Finding the strain along [110] under uniaxial stress that gives LiMn2S4 (spinel) the volume per atom I want

The aim is to locate the strain along [110] under uniaxial stress for which the volume per atom of LiMn2S4 (spinel) comes to 16.98 Å³ within 0.01 Å³, using PBE in Quantum ESPRESSO. The choice is restricted to -2.25, -1.5, -0.75 and 0 %, since those are the only settings at which runs can be made.

Starting at -0.75 %, the calculation yields 17.03 Å³. Because stretching a crystal usually gives it more volume, a result that is too high points toward -2.25 %. Running that setting gives 16.93 Å³. A linear estimate from the last two results points to roughly -1.50 %. Running at -1.5 %, the nearest setting to that, gives 16.98 Å³. The result is within the tolerance, which ends the search after three runs.

Putting the runs together in the order they were made gives the following table.

\begin{tabular}{lr}
\hline
strain (\%) & volume per atom (Å³) \\
\hline
-0.75 & 17.03 \\
-2.25 & 16.93 \\
-1.5 & 16.98 \\
\hline
\end{tabular}